In2FeS4 (spinel): setting the volume per atom by strain along [001] under uniaxial stress

For In2FeS4 (spinel), the strain along [001] under uniaxial stress is varied until the volume per atom reaches 20.82 Å³, within 0.01 Å³. Each value comes from PBEsol in the unnamed plane-wave code. The calculations can be run at 0, +1.2, +2.4 and +3.6 % and at no other settings.

The first run, at +1.2 %, gives 20.74 Å³. The value so far is too low. Since stretching a crystal usually gives it more volume, the next setting is +3.6 %, which gives 20.90 Å³. A linear estimate from the last two points puts the target near +2.4 %. We run at +2.4 %, the closest setting, and get 20.82 Å³. This meets the target of 20.82 Å³ within tolerance, and the search ends after three runs in total.